We want to know at which biaxial strain in the (001) plane the density of Pt (fcc) reaches 21.73 g/cm³, within 0.02 g/cm³. We answer this with PBEsol calculations in the unnamed code. Runs are available at -1.2, 0, +1.2 and +2.4 % and at no other settings.

A first calculation at 0 % returns 21.55 g/cm³.

The value obtained so far is too low. Since stretching a crystal usually lowers its density, the next run uses -1.2 %, which gives 21.72 g/cm³.

The result is close enough to the target of 21.73 g/cm³, and no further runs are needed.